## Finding the pressure that gives La2CoNi (R3m) a chosen lattice parameter a

At which pressure does the lattice parameter a of La2CoNi (R3m) come to 3.957 Å, within 0.004 Å? The following runs with PBE in Quantum ESPRESSO settle this. The workflow can run calculations only at 0, 2, 4 and 6 GPa.

We start at 0 GPa and obtain 4.030 Å. The next run uses 2 GPa. It was chosen because the value so far is too high and because pressure usually shortens the lattice parameters. The result is 3.998 Å. A straight line through the last two runs reaches the target at about 4.6 GPa. The nearest setting available is 4 GPa, which gives 3.977 Å. The linear estimate from the last two runs is about 5.9 GPa, so the next run is at 6 GPa, the nearest available setting. It gives 3.958 Å. The result is within the tolerance, which ends the search.

All runs described so far are summarized below, listed in the order they were performed.

| pressure (GPa) | a (Å) |
|---|---|
| 0 | 4.030 |
| 2 | 3.998 |
| 4 | 3.977 |
| 6 | 3.958 |